## Locating a crystal with a chosen substitution energy among nitrogen-doped crystals that contain carbon

Aim of this experiment: find, among 10 nitrogen-doped crystals that contain carbon, one with a substitution energy of −0.310 eV (tolerance 0.050 eV). Method: PET-OMat-S in UPET 0.3.1, one candidate after the other. The following table gives, for each candidate, the change in volume per atom as found in earlier calculations.

| candidate | crystal structure | defect | change in volume (%) |
|---|---|---|---|
| Al4C3 | R-3m | N-doped, cell of 28 atoms | −1.0 |
| LaC2 | I4/mmm | N-doped, cell of 24 atoms | −0.9 |
| Sc2C | CdI2 type | N-doped, cell of 27 atoms | −1.3 |
| ZrSiC2 | P3m1 | N-doped, cell of 48 atoms | −0.4 |
| TiNbC2 | R-3m | N-doped, cell of 28 atoms | −0.3 |
| Ge3C | P3m1 | N-doped, cell of 36 atoms | 1.0 |
| NbSi3C4 | P3m1 | N-doped, cell of 32 atoms | −0.8 |
| TiC | P6_3/mmc | N-doped, cell of 32 atoms | −0.6 |
| MgC2 | I4/mmm | N-doped, cell of 24 atoms | −0.5 |
| ZrTa2C3 | P-3m1 | N-doped, cell of 36 atoms | −0.2 |

Earlier results for nitrogen-doped crystals that contain carbon show that those with a larger change in volume per atom mostly have a higher substitution energy. This guides the choice of the next candidate.

1. Run 1: N-doped ZrTa2C3, which gives −1.382 eV.
2. Too low. The next candidate should have a larger change in volume per atom, so we take N-doped Ge3C, whose change in volume per atom is 1.0 %. Result: −0.316 eV.

Hence this crystal is the one we set out to find, and the search ends.